The task is to find the share of Sb replaced by Bi at which the entropy at 298 K of Li3Sb (Fm-3m) reaches 28.3 J/(K·mol of atoms), within 0.2 J/(K·mol of atoms). Each run is a PBEsol calculation in VASP. The set of permitted settings is limited to 0, 33.3, 66.7 and 100 %.

The search starts at 100 %, where the result is 30.2 J/(K·mol of atoms). With the first run at an end of the range and its value too high, only one direction is left to explore. The workflow continues with 66.7 %: 29.2 J/(K·mol of atoms).

Drawing a straight line through the last two results puts the target near 37 %. The next run uses 33.3 % and gives 28.2 J/(K·mol of atoms). The run at 33.3 %, with 28.2 J/(K·mol of atoms), meets the target of 28.3 J/(K·mol of atoms). In total the search needed three runs.